We want the biaxial strain in the (001) plane at which Th3Ge2 (P4/mbm) has a density of 10.74 g/cm³, to within 0.01 g/cm³, and we find it with r2SCAN calculations in the unnamed plane-wave code. Runs are possible at -2.25, -1.5, -0.75 and 0 %, and at no other settings.

A first calculation at 0 % yields 10.49 g/cm³. Physics gives a clear hint here, since stretching a crystal usually lowers its density. As the value so far is too low, the next step is -1.5 %, which yields 10.66 g/cm³. Drawing a straight line through the last two results puts the target near -2.21 %. We take -2.25 %, the closest setting on offer, and get 10.74 g/cm³. With this result inside the tolerance, the search is complete after three runs.